Calculations with GLLB-SC in GPAW 26.7.0 were used to find which of 15 crystals with the zinc-blende structure has a minimum direct gap of 5.5 eV, within 0.2 eV. We calculated one candidate at a time. All structures were first relaxed with r2SCAN, a method other than the one used here. Each candidate is listed below with its known mean atomic mass.

| candidate | mean atomic mass (u) |
|---|---|
| ZnO | 40.7 |
| CuCl | 49.5 |
| CdS | 72.2 |
| ZnS | 48.7 |
| HfC | 95.3 |
| GaN | 41.9 |
| SiC | 20.0 |
| BN | 12.4 |
| BeTe | 68.3 |
| CuI | 95.2 |
| CuBr | 71.7 |
| BSb | 66.3 |
| SnC | 65.4 |
| SiGe | 50.4 |
| GaP | 50.3 |

In earlier results for crystals with the zinc-blende structure, crystals whose mean atomic mass is higher mostly have a smaller minimum direct gap. We rely on this trend when selecting candidates. For the first candidate, HfC, the minimum direct gap came out as 1.1 eV. The value was too low. The next candidate, SiGe, has a lower mean atomic mass of 50.4 u, and it gave 2.3 eV. The last result fell short of the target. We therefore moved to a lower mean atomic mass and calculated SiC (20.0 u), obtaining 5.6 eV. It is therefore the crystal that was looked for. The search required three runs.